Among 8 crystals of space group I-4, we look for one whose effective hole mass is 0.207 mₑ, to within 0.050 mₑ. Each candidate is calculated in turn with PBEsol, using GPAW. The table below lists the band gap of each candidate, as known from earlier calculations.

```
candidate  band gap (eV)
AlGa4Sb5            0.35
GaAg2BS4            1.47
ZnGaInTe4           0.96
Si4SnC5             1.53
HfSnS4              1.44
SbPS4               0.36
YTaSiGeO8           3.43
YTi2NbO8            2.46
```

Earlier results for crystals of space group I-4 show that those with a larger band gap mostly have a larger effective hole mass. This guides the choice of the next candidate.

For Si4SnC5, the first candidate, the calculation gives an effective hole mass of 0.475 mₑ. Too high. Following the rule of thumb, we choose ZnGaInTe4, whose band gap of 0.96 eV is smaller, and find 0.181 mₑ. Its result lies within the tolerance of the target, so this is the crystal sought, found after two runs.